**Pressure and the mean nearest-neighbour distance of AlRu (CsCl type)**

This search determines the pressure that brings the mean nearest-neighbour distance of AlRu (CsCl type) to 2.5852 Å (tolerance 0.0010 Å). Each run is a PET-OMat-S calculation in UPET. Runs are available only at 0, 2, 4 and 6 GPa.

We begin at 0 GPa and obtain 2.6024 Å. The current value is too high, and pressure usually brings the atoms closer together. This points to 2 GPa as the next setting. It gives 2.5937 Å.

From the last two runs, a straight line places the target at roughly 4.0 GPa, so the nearest available setting, 4 GPa, is run next and gives 2.5854 Å. The value falls inside the tolerance, and the search ends here.